Tuning the mean nearest-neighbour distance of CaLiMg2 (P4/mmm) by biaxial strain in the (001) plane

For CaLiMg2 (P4/mmm), we need the biaxial strain in the (001) plane at which its mean nearest-neighbour distance comes to 3.1514 Å within 0.0030 Å. We find it with PBEsol runs in SIESTA. We can run at 0, +1.2, +2.4 and +3.6 % only.

A first run at 0 % returns 3.1099 Å. Next comes +1.2 %, chosen because stretching a crystal usually moves its atoms apart and the value so far is too low. This run gives 3.1273 Å. The linear estimate from the last two runs is about +2.9 %. At +2.4 %, the nearest setting available, the result is 3.1438 Å. Not far enough yet. The next run, at +3.6 %, yields 3.1602 Å. Among the available settings, none meets 3.1514 Å within the tolerance. The two neighbours +2.4 % and +3.6 % enclose it, with +2.4 % closest at 3.1438 Å. Linear interpolation between their results gives about +3.0 %.